### Selection of hydrogen interstitials in crystals that contain platinum with a given defect formation energy

Which of 10 hydrogen interstitials in crystals that contain platinum has a defect formation energy of 0.49 eV, within 0.03 eV? The defect formation energy is calculated with MACE-MPA-0 in MACE, one candidate at a time. Values of the maximum shift of a host atom for all candidates were available from earlier calculations and are collected below.

| candidate | crystal structure | defect | max. shift of a host atom (Å) |
|---|---|---|---|
| Cs4PtIrF12 | P-3m1 | H interstitial, cell of 37 atoms | 0.6 |
| Zn2Pt | antifluorite | H interstitial, cell of 25 atoms | 0.4 |
| SrPt2 | cubic Laves | H interstitial, cell of 25 atoms | 0.1 |
| LaPtBi | half-Heusler | H interstitial, cell of 25 atoms | 0.1 |
| Pt | fcc | H interstitial, cell of 28 atoms | 0.0 |
| FePt | P4/mmm | H interstitial, cell of 33 atoms | 0.1 |
| MgNbPt2 | P4/mmm | H interstitial, cell of 33 atoms | 0.1 |
| NiPt | P4/mmm | H interstitial, cell of 33 atoms | 0.1 |
| Al4CuPt | P4/mmm | H interstitial, cell of 25 atoms | 0.1 |
| Ta8Pt | I4/mmm | H interstitial, cell of 28 atoms | 0.1 |

For hydrogen interstitials in crystals that contain platinum, earlier results indicate that the defect formation energy is mostly lower where the maximum shift of a host atom is larger. The choice of candidates follows this. We start with the H interstitial in Cs4PtIrF12, which gives -0.34 eV. The value is too low, so we turn to the H interstitial in SrPt2, whose maximum shift of a host atom is smaller at 0.1 Å. Its result is 0.18 eV. Being below the target, this calls for a smaller maximum shift of a host atom. The H interstitial in Pt, at 0.0 Å, gives 0.48 eV. This result lies within the tolerance, so this crystal is the one looked for.